This study seeks the pressure that brings the lattice parameter a of HgSe (zinc blende) to 6.0087 Å, within 0.0100 Å, by means of PBE+D4 calculations with CP2K. In the present work, only the settings 0, 2, 4, 6 and 8 GPa were accessible to calculation.

The first run, at 0 GPa, gives 6.2016 Å. The current value is too high. As pressure usually shortens the lattice parameters, the appropriate next setting is 2 GPa, for which the calculation returned 6.1246 Å. The direction was right but the step too small. A run at 4 GPa, further along, gives 6.0602 Å. A straight line through the last two runs reaches the target at approximately 5.6 GPa. The nearest available setting, 6 GPa, gives 6.0046 Å. The value thus meets the target of 6.0087 Å within the stated tolerance, and the search ends here after four runs.

The following table summarises all runs in the order in which they were performed.

```
pressure (GPa),a (Å)
0,6.2016
2,6.1246
4,6.0602
6,6.0046
```